## Screening crystals of space group Cmce for a target density

We have 9 crystals of space group Cmce and want the one whose density is 6.041 g/cm³, give or take 0.500 g/cm³. Each candidate is calculated separately with r2SCAN in the unnamed plane-wave code.

For each candidate the mean atomic mass is already available:

| candidate | mean atomic mass (u) |
|---|---|
| F | 19.0 |
| Ge | 72.6 |
| W | 183.8 |
| Mg | 24.3 |
| Tl | 204.4 |
| Ga | 69.7 |
| Sr | 87.6 |
| Hf | 178.5 |
| K | 39.1 |

For crystals of space group Cmce, previous results suggest that the mean atomic mass and the density tend to rise together. So a candidate with a higher mean atomic mass is likely to have a higher density as well.

For Mg, the first one tried, the density is 1.684 g/cm³.

The result is below the target, so I moved to a crystal with a higher mean atomic mass, namely Ge (72.6 u). That gives 5.877 g/cm³.

The answer is Ge, with 5.877 g/cm³, found after two runs.